**Share of Al replaced by Sc needed for a target transverse speed of sound in AlN (zinc blende)**

Target: a transverse speed of sound of 4.154 km/s for AlN (zinc blende), within 0.100 km/s. Setting varied: share of Al replaced by Sc. Method: LDA in CP2K. Values are available at 0, 25, 50, 75 and 100 %. Other settings have no entries.

At 25 %, the first run gives 4.952 km/s. The result is above the target. A second run at 75 % shows the direction. It gives 3.814 km/s.

A linear estimate from the last two runs gives about 60 %. We run at the nearest setting, 50 %, and get 4.180 km/s. That is within the tolerance. In total the search took three runs.

Below is the full list of runs, in the order they were made.

| share replaced (%) | transverse speed of sound (km/s) |
|---|---|
| 25 | 4.952 |
| 75 | 3.814 |
| 50 | 4.180 |